### On the pressure required for a prescribed density of states at the Fermi level of Ti2TeSe2S (P3m1)

This section determines the pressure at which the density of states at the Fermi level of Ti2TeSe2S (P3m1) equals 0.577 states/eV per atom to within 0.020 states/eV per atom, using LDA calculations in Quantum ESPRESSO 7.5. The calculations were performed on structures relaxed beforehand with PBE+D3(BJ). The available runs are restricted to 0, 2, 4 and 8 GPa, and no intermediate settings can be computed.

The search begins at 0 GPa, where the value is 0.508 states/eV per atom. The search began at an extreme of the available settings. The value obtained there was too low, which leaves only settings on one side. Of these, 2 GPa is taken next and gives 0.573 states/eV per atom. With this result inside the tolerance, the search ends.